## Finding the pressure that gives LaB6 (Pm-3m) a chosen volume per atom

In this search, the setting that changes is the pressure, and the goal is a volume per atom of 9.66 Å³ for LaB6 (Pm-3m), within 0.04 Å³. All runs use PET-MAD-S 1.6 in UPET 0.3.1. The calculations can only be carried out at a fixed set of settings, namely 0, 2.5, 5, 7.5 and 10 GPa.

Starting at 0 GPa, the calculation returns 10.38 Å³.

It is known that pressure lowers the volume per atom. Because the result obtained so far is too high, the next run uses 2.5 GPa, and it yields 10.17 Å³.

Following a straight line through the latest two runs leads to roughly 8.6 GPa. At 7.5 GPa, the closest setting, the value is 9.82 Å³.

The last two points, joined by a straight line, suggest about 9.8 GPa. So the next run is at 10 GPa, the nearest setting, with a result of 9.66 Å³.

The value now falls within the accepted range around the target, so the search is complete after four runs.

The following table gathers the runs from the account above, from first to last.

```
pressure (GPa),volume per atom (Å³)
0,10.38
2.5,10.17
7.5,9.82
10,9.66
```